For ZrCl2 (single layer), the share of Cl replaced by F is to be found at which the electron affinity equals 2.71 eV within 0.01 eV. Runs are made with PBEsol in Quantum ESPRESSO 7.5. Only the settings 0, 33.3, 66.7 and 100 % can be used for runs.

At 33.3 %, a value of 2.93 eV is obtained.

Too high a value is obtained, and with one run alone the direction cannot be judged. A second run at 0 % gives 2.96 eV.

The direction was wrong, and the setting is therefore moved to the other side, to 66.7 %. This gives 2.89 eV.

The direction is correct, but a larger step is needed. At 100 %, a value of 2.71 eV is found.

Agreement with the target within the tolerance is reached, and the search is closed, four runs having been made.

The runs described above are listed below in the order in which they were carried out.

```
share replaced (%),electron affinity (eV)
33.3,2.93
0,2.96
66.7,2.89
100,2.71
```